Task: among 11 crystals with the spinel structure, identify one whose mean nearest-neighbour distance is 2.18 Å to within 0.03 Å. The mean nearest-neighbour distance is obtained with CHGNet 0.3.0 calculations in the chgnet package, one crystal at a time. The table gives the known mean atomic mass of each candidate.

| candidate | mean atomic mass (u) |
|---|---|
| Ti2MnO4 | 30.7 |
| Y2CdSe4 | 86.6 |
| FeNi2S4 | 43.1 |
| Ni2CuO4 | 35.0 |
| Na2MoO4 | 29.4 |
| Ga2CuO4 | 38.1 |
| MgGa2O4 | 32.5 |
| Cr2CdSe4 | 76.0 |
| Co2NiS4 | 43.5 |
| Cr2CuSe4 | 69.1 |
| Al2CuO4 | 25.9 |

Earlier results suggest that, for crystals with the spinel structure, a higher mean atomic mass usually comes with a larger mean nearest-neighbour distance, so we choose accordingly.

1. The first candidate is Ga2CuO4. Its mean nearest-neighbour distance comes out at 2.00 Å.
2. Too low, so Co2NiS4 is tried next, with its higher mean atomic mass of 43.5 u. Result: 2.19 Å.

That is close enough to the target, so this crystal is the answer.